We have 9 crystals that contain carbon and want one whose density is 12.5 g/cm³, give or take 0.3 g/cm³. The density is calculated with VASP 6.6.1 at the RPBE level, one crystal at a time.

The mean atomic mass is already known for all the candidates. It is listed below.

```
candidate,structure,mean atomic mass (u)
LuYIr6C4,P6/mmm,122.10
Ta3NbC2,P3m1,109.96
Nb5W3C8,I4/mmm,69.51
NbWC2,P4/mmm,75.19
TiC,rock salt,29.94
VWCS,R3m,69.71
HfC,rock salt,95.25
B13C2,R-3m,10.97
ZrC,rock salt,51.62
```

In earlier results for crystals that contain carbon, the mean atomic mass and the density mostly rise together, with a higher mean atomic mass going with a higher density. This tells us which candidate to pick.

1. We begin with LuYIr6C4, which gives a density of 15.2 g/cm³.
2. Too high. Following the rule of thumb, we move to a lower mean atomic mass and try HfC (95.25 u), which gives 12.4 g/cm³.

The result is near enough to 12.5 g/cm³, and this crystal is the one we wanted.